We wish to know the share of In replaced by Al at which the band gap of InN (zinc blende) comes to 1.25 eV, give or take 0.20 eV. Calculations with PBEsol, carried out in VASP 6.6.1, will settle the question. The calculations can be carried out only at the following settings: 0, 25, 50, 75 and 100 %.

A first calculation at 100 % yields 3.18 eV.

The opening run, at an extreme setting, gave too high a value. That leaves settings on a single side. Next is 50 %, with a result of 1.11 eV.

This meets the target of 1.25 eV within the tolerance, and the search ends after two runs.